**Finding the share of Zn replaced by Mg at which Zn2TeSe (I-42d) reaches a target effective hole mass**

For Zn2TeSe (I-42d), which share of Zn replaced by Mg brings the effective hole mass to 0.357 mₑ? We accept a result within 0.010 mₑ. Calculations are done with PBEsol+D3(BJ), using SIESTA. These calculations start from structures relaxed with r2SCAN. The available settings are 0, 25, 50 and 75 %. No other values can be run.

At 0 %, the first run gives 0.236 mₑ. As the first run was made at an end of the range and fell short, there is just one direction left to explore. Trying 25 % gives 0.291 mₑ.

From the last two runs, a linear estimate gives about 55 %. The closest setting we can use is 50 %. This gives 0.356 mₑ. The result lies within the tolerance, so the search is over.